The share of Se replaced by S is sought at which Zn2AlAgSe4 (I-42m) has a mean nearest-neighbour distance of 2.316 Å, within 0.006 Å, using calculations with r2SCAN in the unnamed code. Calculations are available only at 0, 25, 50, 75 and 100 %.

The search starts at 50 %, which gives 2.355 Å. Since the value is too high and one run leaves the direction open, the next run is at 0 %, giving 2.443 Å. A straight line through the last two runs reaches the target at about 72 %. The nearest available setting, 75 %, gives 2.330 Å. The target lies further on, and the run at 100 % yields 2.314 Å. The search thus ends after four runs, the target of 2.316 Å being met within the tolerance. Interpolation between the runs puts exactly 2.316 Å at about 96.9 %.

The table below summarizes every run, arranged in the sequence in which it was performed.

```
share replaced (%),mean nearest-neighbour distance (Å)
50,2.355
0,2.443
75,2.330
100,2.314
```